This report covers a search among 12 films with (11-20) faces for an ionisation energy of 5.49 eV within 0.10 eV. Each candidate is calculated separately with HSE06@PBE in GPAW 26.7.0. The crystal structures were relaxed with PBE beforehand. Earlier calculations give the following values of band gap for the candidates.

\begin{tabular}{lrrr}
\hline
candidate & crystal structure & film & band gap (eV) \\
\hline
Cs2IF(11-20) & R-3m & 9.6 Å & 4.340 \\
Pb2TeSe(11-20) & R-3m & 9.0 Å & 1.495 \\
ZnHgS2(11-20) & P3m1 & 8.0 Å & 2.383 \\
GaIn2As3(11-20) & – & 11 Å, As at the surface & 1.154 \\
SrCaBr4(11-20) & R-3m & 7.8 Å & 4.555 \\
Ga2CS(11-20) & R3m & 8.8 Å & 1.470 \\
In3AsP2(11-20) & P3m1 & 8.5 Å & 1.622 \\
ZnO(11-20) & wurtzite & 9.9 Å & 2.848 \\
Sr2SO(11-20) & R-3m & 7.9 Å & 3.186 \\
MgZnO2(11-20) & R3m & 8.2 Å & 3.579 \\
NaLaSeO(11-20) & R3m & 10.0 Å & 2.645 \\
RbKGeF6(11-20) & P3m1 & 11.7 Å & 7.599 \\
\hline
\end{tabular}

Among films with (11-20) faces, a larger band gap has mostly gone with a higher ionisation energy in earlier results, and the search uses this to choose the next candidate. Run 1: Cs2IF(11-20), 5.85 eV. Since the result is above target, MgZnO2(11-20) is chosen for its smaller band gap of 3.579 eV. It gives 6.99 eV. The value for MgZnO2(11-20) went the wrong way, which shows that band gap is not all that counts. The search proceeds. Since the result is above target, Pb2TeSe(11-20) is chosen for its smaller band gap of 1.495 eV. It gives 5.10 eV. Linear estimate from the last two points: band gap about 1.925 eV. The closest remaining candidate is In3AsP2(11-20), at 1.622 eV, which yields 5.50 eV. This is the crystal that was looked for, and the search ends.